## Which share of Br replaced by Cl gives CdGeBr6 (single layer) the band gap I want

At which share of Br replaced by Cl does the band gap of CdGeBr6 (single layer) reach 1.855 eV, within 0.060 eV? I answered this with PBE calculations in VASP. Before these calculations, the structures had been relaxed with PBEsol. The only settings available for runs are 0, 33.3, 66.7, 83.3 and 100 %.

I started at 66.7 %, which gives 2.269 eV. The value is above the target. To see which direction lowers it, I ran 100 % next and got 2.732 eV. Drawing a straight line through the last two results puts the target near 37 %. So next is 33.3 %, giving 1.880 eV. That is within the tolerance, so the search ends here.